### Control of the biaxial strain in the (0001) plane to set the volume per atom of NbP (WC type)

Calculations with PBE (CP2K) are used to find the biaxial strain in the (0001) plane that brings the volume per atom of NbP (WC type) to 16.127 Å³, within 0.020 Å³. Calculations are available only at the following settings: 0, +0.5, +1 and +1.5 %.

The first run, at +1.5 %, gives 16.429 Å³. The current value is too high. Since stretching a crystal usually gives it more volume, the next run uses +1 % and gives 16.328 Å³. Taking the last two results as linear gives about 0.00 % for the target. The nearest available setting is 0 %, with 16.125 Å³. With this result inside the tolerance, the search concludes after three runs.